This section searches for the share of Zn replaced by Mg that brings the band gap of Zn2SiSnO6 (R3) to 3.32 eV, within 0.09 eV. All runs use PBEsol in VASP 6.6.1. For this question, the available settings are 0, 25, 50, 75 and 100 %, and we cannot compute any values in between.

We begin with a run at 0 %, which gives 2.30 eV. I start at one end of the range, and the result falls short. This leaves settings on one side only. With 50 %, the value becomes 2.82 eV. A straight line through the last two runs reaches the target at about 98 %. The nearest available setting is 100 %, which gives 3.51 eV. A linear estimate from the last two points puts the target at about 86 %. The closest setting available is 75 %, and it yields 3.08 eV. Settings 75 % and 100 % sit next to each other, and their results enclose 3.32 eV. Neither one is close enough, so the search ends without a match. The nearest result comes from 100 % (3.51 eV). Interpolating linearly between them gives about 89 %.